### Locating a target surface energy among films with (11-20) faces

Which of 10 films with (11-20) faces has a surface energy of 1.3 J/m², within 0.1 J/m²? The surface energy is calculated with MACE-MPA-0 in MACE for one candidate at a time. Previous calculations provide the mean nearest-neighbour distance for all candidates.

| candidate | crystal structure | film | mean nearest-neighbour distance (Å) |
|---|---|---|---|
| Ga4BSb2As3(11-20) | R3m | 8.0 Å | 2.410 |
| CaZn2Sb2(11-20) | P-3m1 | 9.0 Å | 2.798 |
| HfCdO3(11-20) | R3c | 11.0 Å | 2.070 |
| InAlN2(11-20) | R3m | 6.7 Å | 1.912 |
| TaVN2(11-20) | P-6m2 | 4.3 Å | 1.989 |
| NaSn2As2(11-20) | R-3m | 8.1 Å | 2.734 |
| Si5C3(11-20) | R3m | 4.8 Å | 1.811 |
| Ga2AsP(11-20) | R3m | 4.0 Å | 2.356 |
| GaInAsP(11-20) | R3m | 10.3 Å | 2.480 |
| ZrHfN2(11-20) | P-6m2 | 9.4 Å | 2.196 |

Among films with (11-20) faces, a larger mean nearest-neighbour distance has mostly gone together with a lower surface energy in earlier results, and the choice of candidates follows this trend. The calculation for the first candidate, HfCdO3(11-20), yields 1.1 J/m². The value falls short of the target, so the search moves to a smaller mean nearest-neighbour distance, taking InAlN2(11-20) (1.912 Å). Its result is 1.3 J/m². The value matches 1.3 J/m² within the tolerance, so this is the crystal sought.